For Ga2AsP (Pmn2_1), we want to find the strain along [010] under uniaxial stress at which the minimum direct gap comes to 0.925 eV, within 0.008 eV. We answer this with calculations using PBEsol in Quantum ESPRESSO 7.5. Before we look for an answer, keep in mind that calculations can only be run at a fixed set of settings, namely 0, +0.8, +1.6 and +2.4 %.

As a starting point we choose +2.4 %, and the calculation gives 0.878 eV. A value that is too low at an extreme setting narrows the search a good deal: only the settings on one side are left. Following this, we move on to +1.6 %. The calculation gives 0.929 eV. Because this is within the tolerance, the search is finished after two runs. Interpolating between our results, we find that the value would be exactly 0.925 eV at about +1.663 %.